We search 10 crystals of space group C2/m for a formation energy of -0.3387 eV/atom, within 0.0800 eV/atom. The calculations use PBEsol in Quantum ESPRESSO. One candidate is done at a time. The table lists the mean nearest-neighbour distance of each candidate. The values come from earlier calculations.

```json
[
  {"candidate": "HfTiO4", "mean nearest-neighbour distance (Å)": 1.945},
  {"candidate": "NiPtRu2", "mean nearest-neighbour distance (Å)": 2.586},
  {"candidate": "LiInO", "mean nearest-neighbour distance (Å)": 1.972},
  {"candidate": "ScBiN2", "mean nearest-neighbour distance (Å)": 2.261},
  {"candidate": "Y2ScAu3O6", "mean nearest-neighbour distance (Å)": 2.066},
  {"candidate": "Hg2Pb3Te5", "mean nearest-neighbour distance (Å)": 3.086},
  {"candidate": "LiIn2CuF8", "mean nearest-neighbour distance (Å)": 2.060},
  {"candidate": "Al4Ni3", "mean nearest-neighbour distance (Å)": 2.394},
  {"candidate": "Mg3BiSb", "mean nearest-neighbour distance (Å)": 2.895},
  {"candidate": "Nb4C3N2", "mean nearest-neighbour distance (Å)": 2.127}
]
```

For crystals of space group C2/m, a larger mean nearest-neighbour distance mostly goes with a higher formation energy. We use this to pick the next candidate.

For NiPtRu2, the first candidate, the calculation gives 0.0999 eV/atom. Too high. Next comes a crystal with a smaller mean nearest-neighbour distance, Al4Ni3 (2.394 Å). Result: -0.3909 eV/atom. That is close enough to -0.3387 eV/atom. This crystal is the answer.